## Searching crystals of space group P3m1 that contain sulfur for a wanted band gap

To find which of 11 crystals of space group P3m1 that contain sulfur has a band gap of 1.54 eV, within 0.07 eV, we run AM05 calculations in SIESTA 5.4.2 on one candidate at a time.

The table below lists the formation energy of every candidate, taken from earlier calculations.

\begin{tabular}{lr}
\hline
candidate & formation energy (eV/atom) \\
\hline
CdCuS2 & -0.249 \\
Zn2CdS3 & -0.620 \\
Zn6Se5S & -0.625 \\
CdZnS2 & -0.643 \\
Mg6Se5S & -1.245 \\
ZnCd2HgSe2S2 & -0.499 \\
Zn5Hg3S8 & -0.532 \\
Hg2TeS & -0.172 \\
Zn2HgS3 & -0.491 \\
Zn4Se3S & -0.616 \\
Cd4Se3S & -0.575 \\
\hline
\end{tabular}

For crystals of space group P3m1 that contain sulfur, earlier results suggest that the band gap is mostly smaller when the formation energy is higher. We let this guide the search. The calculation for Hg2TeS, the first candidate, gives 0.00 eV. That is too low, so the next crystal should have a lower formation energy: CdZnS2, with -0.643 eV/atom. It gives 1.57 eV. So this is the crystal we wanted, found after two runs.